## Selecting from crystals of space group Fm-3m that contain oxygen by lattice parameter a

Question: which of 10 crystals of space group Fm-3m that contain oxygen has a lattice parameter a of 7.6870 Å, within 0.0200 Å? The lattice parameter a is calculated for one candidate at a time with LDA in GPAW 26.7.0. The table gives the known mean atomic mass of each candidate.

| candidate | mean atomic mass (u) |
|---|---|
| Sr2NbAlO6 | 39.1 |
| Ba2NbAlO6 | 49.1 |
| Ca2NbAlO6 | 29.6 |
| KTi2BiO6 | 44.0 |
| Sr2FeCoO6 | 38.6 |
| Ba2TaSbO6 | 67.3 |
| Sr2HfGeO6 | 52.2 |
| Mg2NbAlO6 | 26.4 |
| ZrTiPb2O6 | 64.9 |
| KScTi2O6 | 27.6 |

Among crystals of space group Fm-3m that contain oxygen, those with a higher mean atomic mass have mostly had a larger lattice parameter a in earlier results. The choice follows this trend.

For KScTi2O6, calculated first, the result is 7.5980 Å. A higher mean atomic mass should raise the result. Candidate Ca2NbAlO6 (29.6 u) gives 7.5767 Å. The value for Ca2NbAlO6 went the wrong way. The mean atomic mass is evidently not the only factor. Being below the target, this result points to a crystal with a higher mean atomic mass. Sr2FeCoO6, whose mean atomic mass is 38.6 u, gives 7.4742 Å. Contrary to the expected trend, Sr2FeCoO6 ends up further from the target. The mean atomic mass does not account for everything. Since the value is below the target, Ba2NbAlO6 follows, with its higher mean atomic mass of 49.1 u. It gives 7.8765 Å. Straight-line estimate: mean atomic mass 44.2 u. Next: KTi2BiO6, at 44.0 u. Result 7.6952 Å. This crystal is the one sought. Search complete.